### Pressure and the density of TiCoGe (P-62m)

This section asks one question. What pressure gives TiCoGe (P-62m) a density of 7.597 g/cm³, within 0.020 g/cm³? Runs with PBEsol in VASP settle it. We can compute results at 0, 2.5, 5 and 10 GPa, and at no other setting.

A first run at 0 GPa gives 7.487 g/cm³. The value so far is too low. It is known that pressure raises the density. The next run therefore used 5 GPa and gave 7.678 g/cm³.

The last two runs suggest, on a straight line, about 2.9 GPa. So the next run is at 2.5 GPa, the nearest setting. It gives 7.585 g/cm³. The target of 7.597 g/cm³ is reached at 2.5 GPa, with 7.585 g/cm³.